There are 10 crystals of space group Cm to choose from. We want one whose band gap is 1.13 eV, to within 0.04 eV. The band gap is calculated for each candidate in turn, with GPAW 26.7.0 at the PBEsol level. We did not relax the structures again here. They had already been relaxed with PBE. For all candidates, the mean atomic mass is known in advance:

```
candidate	mean atomic mass (u)
Sc2Al3InN6	30.81
Al3GaAs3N	48.68
YAl2In2N5	44.25
Si4Ge3Sn3	68.64
AlGa5Sb5P	84.61
Ta2Nb2AsP3	89.44
Zn3Cd5Se8	86.87
B6SbN5	21.39
TaNbS5	62.02
Mg2Zn3CdO6	37.76
```

Earlier results for crystals of space group Cm show a trend. Those with a higher mean atomic mass mostly have a smaller band gap. We use this to guide the choice. Candidate 1 is Zn3Cd5Se8. It gives 0.48 eV. Below target. The next choice is TaNbS5, with a lower mean atomic mass of 62.02 u. Its result is 0.56 eV. Since the value is too low, we look for a lower mean atomic mass. Sc2Al3InN6 has 30.81 u. It gives 1.59 eV. A straight line through the last two results puts the target at a mean atomic mass of about 44.75 u. Of the remaining candidates, YAl2In2N5 comes nearest (44.25 u). It gives 1.12 eV. This crystal meets the target of 1.13 eV within the tolerance. We stop here, after four runs.